Calculations with PET-OMat-S in UPET 0.3.1 are used to find the strain along [100] under uniaxial stress at which Ba2ZrHfO6 (P4/mmm) has a volume per atom of 15.252 Å³, to within 0.020 Å³. The choice is limited to 0, +1.5, +3 and +4.5 %, because runs were possible only at these settings.

At 0 %, the first calculation gives 15.007 Å³. Up to this point the value was too low. It is known that stretching a crystal usually gives it more volume, so the search moved to +3 % and obtained 15.243 Å³. The difference from the target is within the tolerance, and the search was complete after two runs.